Searching crystals of four elements for a chosen Debye temperature

Among 15 crystals of four elements, we search for one whose Debye temperature equals 230 K to within 20 K. Each candidate is calculated in turn with PET-OMat-S in UPET. The following table gives the mean atomic mass, already available for all candidates.

<table>
<tr><th>candidate</th><th>structure</th><th>mean atomic mass (u)</th></tr>
<tr><td>Ni2AuPtSi2</td><td>P3m1</td><td>94.27</td></tr>
<tr><td>Al2GaAs2P</td><td>Cm</td><td>50.75</td></tr>
<tr><td>ZrHfSn2O8</td><td>Pm</td><td>52.93</td></tr>
<tr><td>Zr2HfCN2</td><td>P-3m1</td><td>66.83</td></tr>
<tr><td>Zr5HfC2N4</td><td>Pm</td><td>59.55</td></tr>
<tr><td>Al3GaB2N6</td><td>P31m</td><td>21.36</td></tr>
<tr><td>HfWN2O2</td><td>Pc</td><td>70.39</td></tr>
<tr><td>K2CoAgF6</td><td>Fm-3m</td><td>35.90</td></tr>
<tr><td>Cr2Mo2CN3</td><td>P3m1</td><td>43.74</td></tr>
<tr><td>TiReSnTe6</td><td>Cm</td><td>124.27</td></tr>
<tr><td>AlInB2N4</td><td>P-4m2</td><td>27.43</td></tr>
<tr><td>HfCoPtSi2</td><td>Cmme</td><td>97.73</td></tr>
<tr><td>Ta3Nb2WC6</td><td>P-62m</td><td>82.05</td></tr>
<tr><td>Hf4PtSnC4</td><td>P3m1</td><td>107.58</td></tr>
<tr><td>AlBSbP</td><td>Pmm2</td><td>47.63</td></tr>
</table>

Earlier results for crystals of four elements show that those with a higher mean atomic mass mostly have a lower Debye temperature. This trend guides the choice among the candidates.

Starting with HfWN2O2, we obtain a Debye temperature of 482 K. This is too high, so a crystal with a higher mean atomic mass is chosen next: Hf4PtSnC4, with a mean atomic mass of 107.58 u. It gives 220 K. That crystal meets the target within the tolerance, so the search concludes here, having taken two runs.